### Search over share of Se replaced by S for a chosen band gap in MgSe (wurtzite)

Runs with HSE06@PBE in GPAW 26.7.0 are used to locate the share of Se replaced by S at which the band gap of MgSe (wurtzite) equals 3.55 eV, within 0.05 eV. Before these calculations, each structure was relaxed with PBEsol. Available settings for the runs: 0, 33.3, 50, 83.3 and 100 %. No other values can be run.

Starting at 33.3 %, the result is 3.80 eV. The value is above the target, and the direction is not yet known. Second run at 0 % gives 3.57 eV. The target was 3.55 eV, and this result is within tolerance. Done.